Searching crystals that contain titanium for a target bulk modulus

Among 10 crystals that contain titanium, one with a bulk modulus of 281.1 GPa, within 7.0 GPa, is sought. Each candidate gets a separate PET-OMAD-S calculation in UPET. From earlier calculations, the candidates have the following formation energies:

```
candidate   structure  formation energy (eV/atom)
TiTaSi2Ge2       F222                     -0.5100
Ti6GaSiB          P-6                     -0.5831
ZrHf2TiN4        P2/m                     -1.9278
ZrTi2C3        I4/mmm                     -0.8546
TiGe         P6_3/mmc                     -0.1244
Ti3AlC          Pm-3m                     -0.6443
Ti4Al3Ga         Cmmm                     -0.4375
TiTa2VC4         C2/m                     -0.7255
Ti2NbVSi8        Amm2                     -0.5684
TiNb2N3         P-6m2                     -1.4630
```

The choice draws on earlier results for crystals that contain titanium: there, a higher formation energy usually comes with a lower bulk modulus. First calculated is Ti2NbVSi8: 144.3 GPa. Below the target. Next is TiNb2N3, whose formation energy is lower at -1.4630 eV/atom, giving 282.4 GPa. The search ends here. This crystal meets the target of 281.1 GPa.